## Matching a required in-plane stress of HfTiN2 (P4/mmm) through the biaxial strain in the (100) plane

I wanted to know at which biaxial strain in the (100) plane the in-plane stress of HfTiN2 (P4/mmm) would come to 3.59 GPa, within 0.50 GPa. This was worked out with PET-OMat-S calculations in UPET 0.3.1. Runs were possible only at the settings -1, -0.5, +0.5 and +1 %, so the calculations were limited to these values.

A first run was made at +1 %. It gave 4.83 GPa. At this point the value was too high. From physics, more stretching needs more tensile stress. Following this, -0.5 % was run next and gave -2.35 GPa. Because the target lay between the values at -0.5 % and +1 %, the next run was placed at +0.5 %, in between, and it gave 2.44 GPa. The search ended without a suitable setting. The target of 3.59 GPa lay between the results for +0.5 % and +1 %, which are neighbouring settings, but neither result was within the tolerance. The closer one was +0.5 %, with 2.44 GPa, and a straight line between the two results reached the target at about +0.74 %.